# Setting the volume per atom of CdSe (zinc blende) by share of Se replaced by S

The aim is to find the share of Se replaced by S at which CdSe (zinc blende) has a volume per atom of 25.317 Å³ to within 0.200 Å³, using r2SCAN in the unnamed plane-wave code. The settings open to us are limited to 0, 33.3, 66.7, 83.3 and 100 %.

Starting at 0 %, we obtain 28.844 Å³. Starting from an extreme setting gave a value above the target. That leaves only the settings on one side, and 33.3 % comes next, at 27.638 Å³. From the last two runs, a linear estimate gives roughly 97 %. The run at 100 %, the closest available, yields 25.387 Å³. That meets the tolerance, and the search finishes after three runs.